Aim: find among 9 crystals that contain molybdenum one whose minimum direct gap is 2.064 eV, within 0.100 eV. Candidates are run one by one with HSE06+D3(BJ) in VASP. Before these calculations, all structures were relaxed with r2SCAN+D3(BJ). Each candidate's mean atomic mass is already on hand and is given in the table below.

| candidate | mean atomic mass (u) |
|---|---|
| WMoSe2S2 (P3m1) | 83.6 |
| MoSeS (R3m) | 69.0 |
| WMo2S6 (P-6m2) | 63.1 |
| ZrMo2O8 (C2/m) | 37.4 |
| MoSe2 (R3m) | 84.6 |
| MoSe2 (P6_3/mmc) | 84.6 |
| MoF6 (Pnma) | 30.0 |
| MoS2 (P6_3/mmc) | 53.4 |
| WMoS4 (Cm) | 68.0 |

As a guide: in earlier results for crystals that contain molybdenum, a higher mean atomic mass usually came with a smaller minimum direct gap.

Starting with WMoSe2S2: 1.836 eV. Since that is too low, MoSeS is run next for its lower mean atomic mass (69.0 u). It gives 2.039 eV. That is the one. Two runs in all.